Here the task is to pick, out of 9 crystals of space group C2/m that contain oxygen, one whose density is 5.50 g/cm³, within 0.20 g/cm³. Each candidate is run separately with PBE in VASP 6.6.1.

The mean atomic mass is already known for every candidate, as listed below.

```json
[
  {"candidate": "Ti2TaNbO8", "mean atomic mass (u)": 41.5},
  {"candidate": "TiC3O8", "mean atomic mass (u)": 17.7},
  {"candidate": "Sr2ZrSnO6", "mean atomic mass (u)": 48.1},
  {"candidate": "GdInO3", "mean atomic mass (u)": 64.0},
  {"candidate": "In3Au5O4", "mean atomic mass (u)": 116.1},
  {"candidate": "ZnCd5O6", "mean atomic mass (u)": 60.3},
  {"candidate": "LiInO", "mean atomic mass (u)": 45.9},
  {"candidate": "TaFeO4", "mean atomic mass (u)": 50.1},
  {"candidate": "Hf3GeO8", "mean atomic mass (u)": 61.3}
]
```

Going by earlier results for crystals of space group C2/m that contain oxygen, those with a higher mean atomic mass mostly have a higher density. This guides which one to try.

For In3Au5O4, the first candidate, the calculation gives 9.62 g/cm³. That is too high, so a crystal with a lower mean atomic mass comes next: Hf3GeO8, whose mean atomic mass is 61.3 u. It gives 8.52 g/cm³. To bring the value down, TiC3O8 is next, as its mean atomic mass is lower (17.7 u). The result is 3.00 g/cm³. Drawing a straight line through the last two points, the target sits near a mean atomic mass of 37.4 u. The closest remaining candidate is Ti2TaNbO8 at 41.5 u, which gives 6.04 g/cm³. Unfortunately the search came up empty. What I have so far, combined with the rule used to pick candidates, says the wanted mean atomic mass lies between 17.7 u and 41.5 u. None of the untried candidates falls in that range. Closest was Ti2TaNbO8, at 6.04 g/cm³.